Among 13 elemental crystals, I looked for one with a bulk modulus of 118 GPa (within 9 GPa), calculating candidates one by one with PW91 in SIESTA.

Earlier calculations provide the volume per atom for every candidate, as shown in the following table.

```
candidate  structure  volume per atom (Å³)
Ir               fcc                14.562
Nb               bcc                18.144
Ni               fcc                10.771
Ag               fcc                18.072
Ta               bcc                18.208
Ti            P6/mmm                17.163
Pt               fcc                15.665
Pd          P6_3/mmc                15.327
Mn               bcc                10.947
Li               bcc                19.912
In               bcc                28.236
Zr            P6/mmm                23.048
Ti               fcc                17.381
```

Earlier results for elemental crystals show that those with a larger volume per atom mostly have a lower bulk modulus, and this is used to guide the choice of candidates.

Starting with Mn, the result is 247 GPa. The value is too high. Moving to a larger volume per atom, the next candidate was Ti (fcc), with 17.381 Å³, and it gave 108 GPa. A linear estimate from the last two points places the target near a volume per atom of 16.918 Å³. The closest remaining candidate is Ti (P6/mmm), at 17.163 Å³, which yielded 119 GPa. This is the crystal in question, and the search ends after three runs.